For SiO2 (rutile) I look for the pressure that brings the volume per atom to 7.755 Å³ within 0.010 Å³. The runs are PBEsol calculations done in Quantum ESPRESSO. I can only run calculations at the following settings: 0, 2, 4 and 8 GPa.

Beginning with 0 GPa, I get 7.864 Å³. The value so far is too high. Since pressure lowers the volume per atom, I move to 2 GPa, which gives 7.811 Å³. A linear estimate from the last two runs puts the target near 4.1 GPa. I run at 4 GPa, the closest available setting, and get 7.760 Å³. With this value inside the tolerance, the search is complete after three runs.